Search over share of As replaced by P for a chosen longitudinal speed of sound of GaAs (zinc blende)

We want the share of As replaced by P at which GaAs (zinc blende) has a longitudinal speed of sound of 5.524 km/s, to within 0.070 km/s. To find it we run PBE+D3(BJ) in SIESTA at several settings. Runs are possible only at 0, 25, 50, 75 and 100 %.

A first calculation at 25 % yields 5.218 km/s. Too low, but one point says nothing about the direction. A second run at 75 % gives 5.571 km/s. That meets the target of 5.524 km/s within the tolerance, so no further runs are needed. Interpolation between our runs puts the exact value of 5.524 km/s at roughly 68.3 %.